Calculations with PBEsol in VASP 6.6.1 are used to find the strain along [0001] under uniaxial stress at which the maximum zone-centre phonon frequency without LO shift of Ca2Sc2As2C (P-6m2) comes to 404.6 cm⁻¹, to within 1.0 cm⁻¹. Calculations are available only at 0, +1.2, +2.4 and +3.6 %.

Initially, a run is made at +3.6 %. It returns 414.2 cm⁻¹. A value that is too high at the very edge of the range leaves only one direction open. Accordingly, +1.2 % is tried next, with a result of 397.8 cm⁻¹. The last two results, joined by a straight line, point to about +2.2 %. The nearest available setting is used, at +2.4 %, and gives 404.8 cm⁻¹. This lies within the tolerance, and no further runs are required.

The table below summarises every run described above, in the sequence in which it was performed.

```
strain (%)  max. phonon at Γ, no LO shift (cm⁻¹)
3.6                                        414.2
1.2                                        397.8
2.4                                        404.8
```